**Thickness of a film with (110) faces and the ionisation energy of LiZnP (half-Heusler)**

Question: at which thickness of a film with (110) faces does the ionisation energy of LiZnP (half-Heusler) reach 4.289 eV, within 0.008 eV? Calculations with PBE in the unnamed code answer it. The calculations can be done at 6.1, 10.2, 14.2 and 18.3 Å and at no other setting.

The first run is at 10.2 Å. It gives 4.147 eV.

Too low. A single run cannot tell which way to go. The next run is at 14.2 Å: 4.124 eV.

Reverse the direction. The run at 6.1 Å gives 4.285 eV.

That meets the tolerance, and the search stops after three runs.